**Which of the crystals that contain germanium reaches a target band gap**

The target is a band gap of 3.3 eV, with a tolerance of 0.1 eV. We compute candidates from 10 crystals that contain germanium one after the other, using HSE06@PBE in GPAW. We first relax all structures with PBEsol and then run the calculations on them. The following table gives the known mean atomic mass of each candidate:

| candidate | mean atomic mass (u) |
|---|---|
| In2Ge2O7 (C2/m) | 44.26 |
| SiGe4Sn (C2) | 72.89 |
| Mg3Si2GeP3N3 (P31m) | 28.05 |
| HfSi3Ge2N8 (C2) | 37.15 |
| Si3Ge2Sn (Imm2) | 58.04 |
| SiGe2SnO8 (P-1) | 35.00 |
| Ge3PbTe4 (Cm) | 116.94 |
| HfSiGe2O8 (Pmmm) | 39.99 |
| Li2GePbSe4 (I-4) | 76.20 |
| ZrHfGe2O8 (Cm) | 45.25 |

Among crystals that contain germanium, a higher mean atomic mass has mostly gone together with a smaller band gap in earlier results, and the search makes use of this. The search opens with Si3Ge2Sn. Its band gap is 0.9 eV. Since the result is too low, we go to a lower mean atomic mass: SiGe2SnO8, at 35.00 u, gives 3.7 eV. A linear estimate from the last two results places the target near a mean atomic mass of 38.29 u. We take HfSi3Ge2N8, the closest remaining candidate at 37.15 u, and obtain 3.3 eV. This crystal matches the target of 3.3 eV, and the search stops after three runs.